**Finding a wanted minimum direct gap among crystals that contain bromine**

The aim is to find which of 8 crystals that contain bromine has a minimum direct gap of 1.886 eV, within 0.100 eV. The minimum direct gap is calculated with WC in Quantum ESPRESSO, one candidate at a time. For each candidate, the formation energy has already been calculated. These values are given in the table that follows.

\begin{tabular}{lr}
\hline
candidate & formation energy (eV/atom) \\
\hline
NaAgIBr (R3m) & -0.918 \\
KBr (rock salt) & -1.848 \\
NaAgBrCl (R3m) & -1.058 \\
NaAgBrF (R3m) & -1.335 \\
AgBr (rock salt) & -0.370 \\
RbBr (rock salt) & -1.857 \\
NaBr (rock salt) & -1.672 \\
CsBr (rock salt) & -1.907 \\
\hline
\end{tabular}

In earlier results for crystals that contain bromine, those with a higher formation energy mostly had a smaller minimum direct gap. The search relies on this trend when choosing candidates. For the first candidate, KBr, the calculated minimum direct gap is 4.366 eV. Since the result is above the target, a crystal with a higher formation energy is chosen next. This is NaAgBrCl, whose formation energy is -1.058 eV/atom, and its result is 2.172 eV. From the last two results, a linear estimate puts the target at a formation energy of about -0.955 eV/atom. The best match among the remaining candidates is NaAgIBr, with -0.918 eV/atom. It gives 1.879 eV. Since this result is within the tolerance of the target value, the search among the candidates is complete.